Searching films with (11-20) faces that contain bromine for a wanted ionisation energy

The question was which of 13 films with (11-20) faces that contain bromine had an ionisation energy of 5.060 eV, within 0.060 eV. We calculated the ionisation energy one candidate at a time, with PBE in VASP.

The band gap of every candidate was already known from earlier calculations. Here they are.

| candidate | crystal structure | film | band gap (eV) |
|---|---|---|---|
| KBrO3(11-20) | R3m | 6.0 Å | 4.655 |
| CuAgBr2(11-20) | R3m | 4.2 Å | 1.321 |
| Cs3HBr2(11-20) | P-6m2 | 7.3 Å | 2.217 |
| Na2BrCl(11-20) | R-3m | 10.4 Å | 3.815 |
| Sr2IBrCl2(11-20) | R3m | 4.8 Å | 4.093 |
| Cu3Ag2BrCl4(11-20) | R3m | 3.9 Å | 1.055 |
| GaCuAsBr(11-20) | R3m | 6.1 Å | 1.015 |
| CrCuAsBr(11-20) | R3m | 7.4 Å | 0.336 |
| Cd2AsBr(11-20) | P3m1 | 9.0 Å | 0.849 |
| ZnCdBrN(11-20) | R3m | 5.2 Å | 0.624 |
| ZnHgBiBr(11-20) | P3m1 | 4.7 Å | 1.309 |
| Ag2BrCl(11-20) | R-3m | 6.1 Å | 0.738 |
| CsGeBr3(11-20) | R3m | 12.0 Å | 2.241 |

The choice followed earlier results for films with (11-20) faces that contain bromine. In these, the ionisation energy was mostly higher where the band gap was larger. A first calculation on Cu3Ag2BrCl4(11-20) gave an ionisation energy of 4.840 eV. Too low. The next candidate needed a larger band gap. CuAgBr2(11-20) had 1.321 eV and gave 5.026 eV. CuAgBr2(11-20) gave 5.026 eV. That met the target of 5.060 eV, after two runs.